Aim: the biaxial strain in the (010) plane that brings the in-plane stress of NaLiIr2O4 (P2/m) to −6.1 GPa, within 0.5 GPa. Method: PBE in SIESTA 5.4.2. I can run the calculations only at the following settings: -2.4, -1.2, +1.2 and +2.4 %.

I begin with a run at +1.2 % and obtain 2.6 GPa. The result so far is too high. Since more stretching needs more tensile stress, I move to −2.4 %, which gives −5.9 GPa. That meets the target of −6.1 GPa within the tolerance, and the search ends after two runs.